This search looked for a crystal among 14 crystals that contain arsenic whose density was 7.41 g/cm³ to within 0.09 g/cm³. Each candidate was calculated separately with r2SCAN in the unnamed plane-wave code.

The candidates and their known mean atomic mass were as follows.

```json
[
  {"candidate": "AgBiAsI", "structure": "R3m", "mean atomic mass (u)": 129.67},
  {"candidate": "Al3Ga2InAs6", "structure": "Cm", "mean atomic mass (u)": 65.40},
  {"candidate": "Al2GaInBAs5", "structure": "R3m", "mean atomic mass (u)": 62.39},
  {"candidate": "AlB3AsN3", "structure": "P3m1", "mean atomic mass (u)": 22.04},
  {"candidate": "Cd2Ge2AsP3", "structure": "C2", "mean atomic mass (u)": 67.24},
  {"candidate": "GaIn3As2P2", "structure": "R3m", "mean atomic mass (u)": 78.25},
  {"candidate": "MgBe2As2", "structure": "P-3m1", "mean atomic mass (u)": 38.43},
  {"candidate": "Sc2AsO", "structure": "R-3m", "mean atomic mass (u)": 45.21},
  {"candidate": "In6SbAs3P2", "structure": "Cm", "mean atomic mass (u)": 91.45},
  {"candidate": "In2AsN", "structure": "P3m1", "mean atomic mass (u)": 79.64},
  {"candidate": "MgGeAsP", "structure": "I2_12_12_1", "mean atomic mass (u)": 50.71},
  {"candidate": "Ga3AlAs4", "structure": "P-43m", "mean atomic mass (u)": 66.98},
  {"candidate": "In5As2P2N", "structure": "R3m", "mean atomic mass (u)": 79.99},
  {"candidate": "NaAs2", "structure": "cubic Laves", "mean atomic mass (u)": 57.61}
]
```

Earlier results for crystals that contain arsenic showed that those with a higher mean atomic mass mostly had a higher density. This guided the choice of candidates. In2AsN was calculated first and gave 6.15 g/cm³. Being too low, the value called for a crystal with a higher mean atomic mass. AgBiAsI, at 129.67 u, was chosen and gave 7.43 g/cm³. This crystal was within the tolerance of the target, and the search ended after two runs.